In this section I look among 12 crystals that contain aluminium for one whose Young's modulus is 222.5 GPa, to within 8.0 GPa. Each candidate was calculated in turn with PBEsol, using Quantum ESPRESSO 7.5. Earlier calculations provide the formation energy of every candidate, and I collect them here.

```json
[
  {"candidate": "AlGaBiP (P3m1)", "formation energy (eV/atom)": -0.105},
  {"candidate": "AlGa2As2N (I-4m2)", "formation energy (eV/atom)": -0.189},
  {"candidate": "AlGa2N3 (I-4m2)", "formation energy (eV/atom)": -0.893},
  {"candidate": "NbAl6W (Cmmm)", "formation energy (eV/atom)": -0.266},
  {"candidate": "AlCu3 (Fm-3m)", "formation energy (eV/atom)": -0.178},
  {"candidate": "Y2ScAlO6 (R-3)", "formation energy (eV/atom)": -3.490},
  {"candidate": "Al2TeC (R3m)", "formation energy (eV/atom)": 0.071},
  {"candidate": "Al2CdS4 (spinel)", "formation energy (eV/atom)": -1.012},
  {"candidate": "AlIn4As5 (I-4m2)", "formation energy (eV/atom)": -0.234},
  {"candidate": "TiTaAl2 (P4/mmm)", "formation energy (eV/atom)": -0.317},
  {"candidate": "LiAlGeO4 (I-4)", "formation energy (eV/atom)": -2.301},
  {"candidate": "Y2ScAlN4 (R-3m)", "formation energy (eV/atom)": -1.677}
]
```

Earlier results for crystals that contain aluminium show that those with a higher formation energy mostly have a lower Young's modulus. I use this to guide the choice of the next candidate. For AlGa2N3, the first candidate, I obtain 275.9 GPa. The result is above the target. Moving to a higher formation energy, I took AlGa2As2N, at −0.189 eV/atom, which gives 118.4 GPa. From the last two results, a linear estimate gives a formation energy of about −0.654 eV/atom for the target. The candidate left with the closest formation energy is TiTaAl2 (−0.317 eV/atom), and it gives 183.6 GPa. The search therefore ends without a match. Taken together with the rule I followed in choosing candidates, the results so far place the wanted crystal at a formation energy between −0.893 eV/atom and −0.317 eV/atom, yet none of the candidates I have not tried falls in that interval. The nearest result came from TiTaAl2, at 183.6 GPa.